Matching a required effective electron mass within a set of crystals of four elements

Among 14 crystals of four elements, we look for one whose effective electron mass is 0.34 mₑ, to within 0.07 mₑ. Each candidate is calculated in turn with vdW-DF-cx, using SIESTA.

Previous calculations provide the minimum direct gap for all candidates. They are shown in the table that follows.

```
candidate    structure  minimum direct gap (eV)
Ga3InSe3S         P3m1                     0.56
LaYAl2Se6          R32                     0.73
K2NaRhF6         Fm-3m                     1.95
ScGe2SbTe5        P3m1                     0.38
SrCaHf2O6       P4/mmm                     3.73
MgZnSeS            R3m                     2.01
ZnCd3Te2Se2       Amm2                     0.54
ScInH2F2           R3m                     1.47
Li2WSnO6            R3                     2.69
TaPb2SbO6         Pmm2                     0.99
K2HBrO          P2_1/m                     3.83
LiTiAlPd         F-43m                     1.19
Y2ScAlN4          Cmmm                     0.37
Mg4ZnCdAs4          Pm                     0.51
```

For crystals of four elements, previous results indicate that the minimum direct gap and the effective electron mass tend to rise together, those with a larger minimum direct gap mostly having a larger effective electron mass. We use this to pick candidates. For LaYAl2Se6, the first candidate, the calculation gives an effective electron mass of 0.73 mₑ. This is too high, so the next candidate should have a smaller minimum direct gap: ScGe2SbTe5, with a minimum direct gap of 0.38 eV. It gives 0.27 mₑ. This crystal is therefore the one we were looking for.